Adjusting the pressure to reach a set lattice parameter c in WS3 (P6/mmm)

We sought the pressure at which the lattice parameter c of WS3 (P6/mmm) reaches 4.638 Å to within 0.004 Å, using GFN1-xTB calculations in tblite 0.8.0. Runs are available at 0, 2, 4 and 6 GPa and at no other settings.

An initial calculation at 0 GPa returned 4.668 Å.
It is known that pressure usually shortens the lattice parameters. With the current value too high, the search moved to 2 GPa, where the result was 4.638 Å.
The result is within the tolerance, and no further runs were needed. In total the search took two runs.